# Ga5AsP4 (Cm): finding the share of P replaced by Sb for a given lattice parameter b

The lattice parameter b of Ga5AsP4 (Cm) is to be brought to 4.0590 Å, within 0.0200 Å, by choosing the share of P replaced by Sb. Each run is a PET-MAD-S 1.6 calculation in UPET. Restrict the search to 0, 12.5, 50, 87.5 and 100 %, since these are the only settings at which runs can be carried out.

The first run, at 0 %, gives 3.8824 Å.

Since the first run was already at an end of the range and came out too low, all remaining settings lie on one side. 50 % is next and gives 4.0625 Å.

The result agrees with the target of 4.0590 Å within the tolerance, so no further runs are needed.